The band gap is to be 0.9 eV, within 0.1 eV, for one of 10 crystals of four elements. Candidates are calculated singly with LDA, using GPAW. The candidates and their mean nearest-neighbour distances, as found in earlier calculations, are given in the table.

| candidate | structure | mean nearest-neighbour distance (Å) |
|---|---|---|
| Li2SbPO6 | R-3 | 1.773 |
| VCu3SeS3 | R3m | 2.224 |
| Al3GaTe2Se2 | P3m1 | 2.508 |
| ScAlBi2O6 | R3 | 1.999 |
| BeCdHgSe3 | P3m1 | 2.401 |
| BaSrZr2O6 | P4/mmm | 2.216 |
| TiAgIrMo | Pmm2 | 2.711 |
| MgZn3Cd2O6 | P3m1 | 1.964 |
| Ni2PdPtSi4 | Pm | 2.309 |
| Mg2SiGeO6 | R3 | 1.842 |

Earlier results for crystals of four elements show that those with a larger mean nearest-neighbour distance mostly have a smaller band gap. This guides the choice.

We begin with BeCdHgSe3, which gives 0.2 eV. Since the value falls short of the target, we choose a smaller mean nearest-neighbour distance: Ni2PdPtSi4 (2.309 Å), which gives 0.0 eV. Contrary to the rule of thumb, Ni2PdPtSi4 took the result further from the target. The mean nearest-neighbour distance alone does not decide the matter, and we go on. Since the value falls short of the target, we choose a smaller mean nearest-neighbour distance: VCu3SeS3 (2.224 Å), which gives 0.9 eV. We have found the crystal matching 0.9 eV, after three runs.